We want to find the pressure at which the mean nearest-neighbour distance of Ti2Si3C5 (P3m1) reaches 1.913 Å, within 0.001 Å. To answer this, we run MACE-MPA-0 calculations in MACE. We are restricted here to a fixed set of settings, namely 0, 2, 4 and 8 GPa.

We start with 0 GPa and obtain 1.920 Å.

We know that pressure usually brings the atoms closer together. With the current value too high, this points to 4 GPa as the next setting, and the run there gives 1.906 Å.

By a linear estimate through the last two runs, the target lies near 2.0 GPa. The run at 2 GPa, the nearest available setting, gives 1.913 Å.

That lies close enough to the target of 1.913 Å, and the search is complete after three runs.